Aim: find which of 14 crystals that contain aluminium has a formation energy of −0.62 eV/atom, within 0.04 eV/atom. The formation energy is calculated with PET-MAD-S 1.6 in UPET, one candidate at a time.

Known values of volume per atom from earlier calculations are given in the table for each candidate.

| candidate | structure | volume per atom (Å³) |
|---|---|---|
| AlB6Sb3N4 | Cm | 12.2 |
| Al2PN | P3m1 | 14.9 |
| Ti6AlInC2 | Fm-3m | 14.8 |
| Lu3AlC | Pm-3m | 20.7 |
| AlGa5N6 | Cm | 11.2 |
| ScAlIn4N6 | P3m1 | 14.5 |
| AlGa3Sb2As2 | P3m1 | 25.9 |
| AlIn6 | C2/m | 24.8 |
| AlB4Sb5 | R3m | 20.0 |
| AlInAs2 | F-43m | 25.6 |
| Al3Ga2InP5N | Cm | 19.3 |
| Ga3AlAs4 | P-4m2 | 22.9 |
| AlCu2Ag3 | P2/m | 14.9 |
| Ti3NbAl2N2 | P3m1 | 13.4 |

Guide for the search: in earlier results for crystals that contain aluminium, the formation energy is mostly higher where the volume per atom is larger.

The search starts with Ti3NbAl2N2. Result: −1.19 eV/atom. Below the target. Next candidate: AlB4Sb5, with a larger volume per atom of 20.0 Å³. Result: 0.31 eV/atom. The last result is too high, so the search moves to a smaller volume per atom. ScAlIn4N6 (14.5 Å³) gives −0.61 eV/atom. This is the crystal we were looking for. No further candidate is needed.